I looked for the pressure that brings the volume per atom of TiAs (CsCl type) to 15.21 Å³, within 0.10 Å³, using PBEsol in the unnamed code and trying one setting after another. The settings open to us are -2, -1, 0, 1.8, 4.2, 9, 18, 30, 45 and 60 GPa, and no other values can be run.

The first run, at -2 GPa, gave 15.89 Å³.

Since the value was too high and pressure lowers the volume per atom, the sensible next step was 4.2 GPa. It gave 15.18 Å³.

Since this lies within the tolerance, the search was complete after two runs.